The question is which of 9 crystals of space group C2/m that contain nickel has a maximum atomic spin moment of 1.7 μB, within 0.1 μB. To answer it, the maximum atomic spin moment is calculated with PBEsol in FLEUR MaX-R8.1, one candidate after the other.

Earlier calculations give the density of states near the Fermi level for every candidate, as shown in the table.

```
candidate  DOS within 0.2 eV of the Fermi level (states/eV per atom)
FeNi                                                            0.86
Fe3Ni                                                           1.28
NiAu                                                            1.21
Ni4Pd                                                           1.65
MnFe2Ni3                                                        1.38
Ni2PdPt                                                         1.49
Fe3Ni2                                                          1.16
Fe2Ni5                                                          1.04
Mn3Fe4Ni                                                        1.33
```

The choice here is guided by earlier results for crystals of space group C2/m that contain nickel: a higher density of states near the Fermi level mostly comes with a smaller maximum atomic spin moment. The search begins with Fe3Ni2. Its maximum atomic spin moment is 2.5 μB. The result lies above the target. The next candidate therefore has a higher density of states near the Fermi level: Mn3Fe4Ni, at 1.33 states/eV per atom, which gives 2.3 μB. Since the value is too high, we turn to Ni2PdPt, with a higher density of states near the Fermi level of 1.49 states/eV per atom. The result is 0.8 μB. A linear estimate from the last two results places the target near a density of states near the Fermi level of 1.39 states/eV per atom. The closest remaining candidate is MnFe2Ni3 (1.38 states/eV per atom), which yields 2.2 μB. No match was found. The expected density of states near the Fermi level lies between 1.38 states/eV per atom and 1.49 states/eV per atom, based on the results collected and on the rule that steered the search. None of the candidates not yet tried falls inside this interval. The one that came closest was MnFe2Ni3, with 2.2 μB.